For SrF2 (fluorite), the biaxial strain in the (110) plane giving a density of 4.098 g/cm³, to within 0.008 g/cm³, was sought through a series of calculations with MACE-MPA-0 in MACE. At no setting other than -1.6, -0.8, 0, +0.8 and +1.6 % was a run possible.

A first calculation at -0.8 % yielded 4.138 g/cm³. The value so far was too high. Since stretching a crystal usually lowers its density, the next run used +0.8 %, which gave 4.059 g/cm³. A straight line through the last two runs reached the target at about +0.01 %. The nearest available setting, 0 %, gave 4.098 g/cm³. The target of 4.098 g/cm³ was thereby met within the tolerance, and the search ended after three runs.